### Finding a crystal with a set bulk modulus among crystals of four elements

Which of 12 crystals of four elements has a bulk modulus of 162.06 GPa, within 4.00 GPa? The bulk modulus is calculated with PBEsol in GPAW, one candidate at a time. Previous calculations provide the volume per atom for each candidate, shown in the table.

```
candidate,volume per atom (Å³)
CsNaGeF6 (F-43m),17.03
Zr3Ti3SiGe2 (P-62m),17.48
ScInSi2O7 (C2),11.82
GaInTl2Se4 (I-42m),26.14
Cd2SiGeP4 (I-4),21.54
Zn2GeSnP4 (I-4),21.01
CaLi3GaTe4 (P-43m),29.24
Sr2CaMoO6 (Fm-3m),13.87
Zn2Cd2Te3Se (P3m1),29.34
Li2Ga2Se3S (Cm),22.21
Zn4TeSeS2 (P3m1),22.02
CaAlAsO (P6_3mc),18.41
```

Guide for the choice: in earlier results for crystals of four elements, the bulk modulus was mostly lower where the volume per atom was larger.

1. The calculation for Zn4TeSeS2, the first candidate, yields 65.79 GPa.
2. Too low, so next comes a crystal with a smaller volume per atom: ScInSi2O7, at 11.82 Å³. It gives 163.88 GPa.

This is the crystal that was looked for. Total: two runs.